Target: a volume per atom of 14.98 Å³ for TiCoNi2Ge4 (Pm), tolerance 0.01 Å³. Variable: biaxial strain in the (100) plane. Calculations: PBE in CP2K. The set of permitted settings is 0, +1, +2 and +3 %. Runs outside this set are not possible.

Starting at +3 %, the calculation gives 15.08 Å³.

Stretching a crystal usually gives it more volume. With the value too high, this points to +2 % as the next setting. Result: 14.98 Å³. This is within tolerance of the target, and the search ends.